We want to know at which strain along [1-100] under uniaxial stress the mean nearest-neighbour distance of GaAlN2 (P3m1) comes to 1.9018 Å, allowing 0.0006 Å either way. PET-MAD-S 1.6 calculations in UPET 0.3.1 will tell us. In this exercise, calculations are limited to -2, -1, 0, +1 and +2 %.

At 0 %, the first calculation gives 1.9101 Å. So far the value is too high. Since stretching a crystal usually moves its atoms apart, the next run uses −2 %, which gives 1.9016 Å. That is close enough to the target of 1.9018 Å, and we stop after two runs.